We want to find the share of As replaced by Sb at which Al4AsP3 (R3m) has a lattice parameter c of 38.8219 Å, to within 0.0500 Å, using PBE calculations in VASP. Calculations are available only at the following settings: 0, 33.3, 66.7 and 100 %.

We begin at 66.7 % and obtain 39.1667 Å.

The value is too high, and the direction to move is not yet known, so a second run follows at 33.3 %. It yields 38.8379 Å. With that, the target is met within the tolerance, and the search ends.